**Thickness of a hydrogen-capped film with (110) faces needed for a target electron affinity of SiC (zinc blende)**

For SiC (zinc blende), the electron affinity depends on the thickness of a hydrogen-capped film with (110) faces. Runs with PBEsol in GPAW with local orbitals find the thickness of a hydrogen-capped film with (110) faces that gives 3.379 eV, within 0.040 eV. The crystal structures were relaxed beforehand with PBE, a different method. Runs are possible only at 4.6, 7.7, 10.8 and 13.9 Å.

Start at 10.8 Å. The run gives 3.248 eV.

The value is too low. One run does not show the direction. A second run at 7.7 Å gives 3.022 eV.

The direction was wrong. The next run is at 13.9 Å. Result: 3.372 eV.

This lies within the tolerance. The search is complete after three runs.